The aim is to find the biaxial strain in the (0001) plane at which the minimum direct gap of In4Se3S (P3m1) reaches 2.147 eV, within 0.050 eV. This is determined by calculations with PBE0@PBE in GPAW 26.7.0. Prior to these calculations, the structures had been relaxed using PBE+D3(BJ). Runs can be carried out at -2, -1, 0, +1 and +2 % and at no other settings.

The search was started at 0 %, where a value of 1.745 eV was obtained. The value falls short of the target, and with a single point the direction of change is unknown. A second calculation at -2 % gave 2.142 eV. The required value of 2.147 eV is reproduced within the tolerance. No further settings were tried.